### Finding the biaxial strain in the (001) plane that gives ZnSe (zinc blende) a chosen density

For ZnSe (zinc blende), we look for the biaxial strain in the (001) plane that gives a density of 5.46 g/cm³, accepting a deviation of 0.01 g/cm³. The runs are done with GPAW 26.7.0 at the r2SCAN level. In this protocol, the allowed settings are fixed to -3, -1.5, 0, +1.5 and +3 %. Intermediate settings cannot be run.

At 0 %, the first calculation gives 5.32 g/cm³. Known from physics: stretching a crystal usually lowers its density. With the current value too low, the search moves to −3 % and obtains 5.46 g/cm³. Since this value is within the tolerance, we stop here, after two runs.